Here we look for a crystal among 12 crystals that contain arsenic with a maximum zone-centre phonon frequency without LO shift of 368.8 cm⁻¹, within 5.0 cm⁻¹, calculating the maximum zone-centre phonon frequency without LO shift with MACE-MPA-0+D3(BJ) in MACE 0.3.16 candidate by candidate. Earlier calculations already give the bulk modulus for every candidate, as listed here.

| candidate | structure | bulk modulus (GPa) |
|---|---|---|
| Al8As5P3 | P2 | 94 |
| BaSrAs4O12 | P2/m | 112 |
| Al4Sb3As | P-43m | 64 |
| SbAsI3Cl3 | P3 | 6 |
| AlGa2SbAs2 | Imm2 | 66 |
| Al3SbAs2 | Imm2 | 77 |
| Ga5AsP4 | Cm | 84 |
| Al4GaAs5 | Imm2 | 87 |
| In6SbAsP4 | Cm | 65 |
| Ga4InAs2P3 | R3m | 76 |
| Ga5InAs6 | P3m1 | 69 |
| Al4As3P | Pmm2 | 92 |

As a guide, earlier results show that crystals that contain arsenic with a higher bulk modulus mostly have a higher maximum zone-centre phonon frequency without LO shift.

The search starts with SbAsI3Cl3, which gives 293.0 cm⁻¹.

To bring the value up, a crystal with a higher bulk modulus is needed. Al4Sb3As, with a bulk modulus of 64 GPa, gives 315.9 cm⁻¹.

The value falls short, so the search turns to Ga4InAs2P3, whose bulk modulus is higher at 76 GPa. Its result is 364.9 cm⁻¹.

This crystal is within the tolerance, and the search is complete.